## Tuning the density of states near the Fermi level of ZnNi (CsCl type) through the strain along [001] under uniaxial stress

To find out at which strain along [001] under uniaxial stress the density of states near the Fermi level of ZnNi (CsCl type) equals 0.552 states/eV per atom to within 0.007 states/eV per atom, a series of PBEsol calculations was run in GPAW. Only the settings -3.6, -2.4, -1.2 and 0 % were available for the runs.

A first run was made at 0 % and gave 0.581 states/eV per atom. Run one used an end setting and came out too high. That leaves settings on one side only. Next is −1.2 %, which gives 0.568 states/eV per atom.

From a linear estimate based on the last two runs, the target should be reached at about −2.7 %. Running at the nearest available setting, −2.4 %, gives 0.533 states/eV per atom. Neither −2.4 % nor −1.2 % meets the tolerance, although the target of 0.552 states/eV per atom lies between their results and the two settings are neighbours. The closest result is 0.568 states/eV per atom, from −1.2 %. Drawing a straight line between both results gives about −1.7 % for the target.